## Looking among crystals of space group C2 for one with the wanted band gap

Using HSE06@PBE in GPAW 26.7.0, the band gap of 12 crystals of space group C2 is calculated one at a time until one comes to 1.701 eV, within 0.200 eV. Before these calculations, the structures had been relaxed with PBEsol.

The mean atomic mass of each candidate is already known and is listed below.

```
candidate    mean atomic mass (u)
Al3Ga4As7                   63.16
Ga3In5P8                    64.44
BaLaBiCl8                   69.89
AlGaInSbAs2                 80.52
MgHgAs2O7                   44.25
MgCdAs2O7                   36.23
MgZnAs2O7                   31.96
Si2Se3S                     54.19
Ge3SnF8                     40.72
Al2In2Se3S3                 61.67
B3BiO6                      33.74
Zn2Sn2AsP3                  67.00
```

Earlier results for crystals of space group C2 show that those with a higher mean atomic mass mostly have a smaller band gap, so I used that to guide the choice. The first candidate was Zn2Sn2AsP3, with a band gap of 1.380 eV. That is too low, so the next candidate has a lower mean atomic mass: Ga3In5P8, with 64.44 u. It gave 0.576 eV. Against the rule of thumb, Ga3In5P8 took the result further from the target. So the mean atomic mass is only part of the picture, and the search continues. Since the result is below the target, I moved to a lower mean atomic mass and took Al2In2Se3S3 (61.67 u), which gave 1.618 eV. That matches the target of 1.701 eV within the tolerance, so this is the crystal I was looking for. It took three runs to find it.